# Matching a required volume per atom among crystals of space group Fm-3m that contain cadmium

Calculations with PET-OMat-S in UPET, made for one candidate at a time, are to find which of 10 crystals of space group Fm-3m that contain cadmium has a volume per atom of 18.1 Å³, within 0.4 Å³. Below, each candidate is listed with its mean atomic mass, which is already known.

| candidate | mean atomic mass (u) |
|---|---|
| YCd3 | 106.5 |
| CdAu3 | 175.8 |
| Ba2CdWO6 | 66.7 |
| Sr2CdWO6 | 56.7 |
| RbKCd2F6 | 46.3 |
| Pr2TiCdO6 | 53.8 |
| Cd6Mo | 110.1 |
| Li3Cd | 33.3 |
| CsRbCd2Br6 | 92.3 |
| Mg2CdH6 | 18.6 |

Previous results for crystals of space group Fm-3m that contain cadmium show mean atomic mass and volume per atom rising mostly together, those with a higher mean atomic mass having a larger volume per atom. This guides the selection.

Cd6Mo is taken first, with a result of 22.1 Å³. Since the value is too high, CsRbCd2Br6 is chosen next for its lower mean atomic mass of 92.3 u. It yields 35.2 Å³. The rule of thumb fails for CsRbCd2Br6, whose result lies further from the target. Other things besides the mean atomic mass matter, and the search continues. To bring the value down, a crystal with a lower mean atomic mass is needed. Li3Cd, with 33.3 u, gives 18.2 Å³. It is thus the crystal that was looked for.